Candidates among crystals that contain tungsten with a prescribed density

To find a crystal with a density of 6.4 g/cm³ (tolerance 0.3 g/cm³) among 9 crystals that contain tungsten, we calculated candidates individually with PBEsol in Quantum ESPRESSO 7.5. Known values of the mean atomic mass for all candidates are given in the following table.

| candidate | mean atomic mass (u) |
|---|---|
| TiWO5 (C2) | 44.53 |
| Al2W2SO7 (Imm2) | 47.14 |
| CsRbW4N12 (F-43m) | 62.32 |
| AlCoCuW (P4mm) | 83.33 |
| HfW2 (cubic Laves) | 182.06 |
| Ti3TaW4 (Cmmm) | 132.49 |
| TaWMo2C4 (P3m1) | 75.59 |
| LiGaW2O8 (P2/c) | 47.69 |
| V2WMoO10 (P-4) | 38.69 |

Among crystals that contain tungsten, a higher mean atomic mass has mostly gone with a higher density in earlier results. The search was guided by this relation.

For TaWMo2C4, the first candidate, the calculated density is 12.0 g/cm³. Being too high, the value calls for a lower mean atomic mass. For TiWO5, with 44.53 u, the result is 6.7 g/cm³. Accordingly, this is the crystal being sought, found after two runs.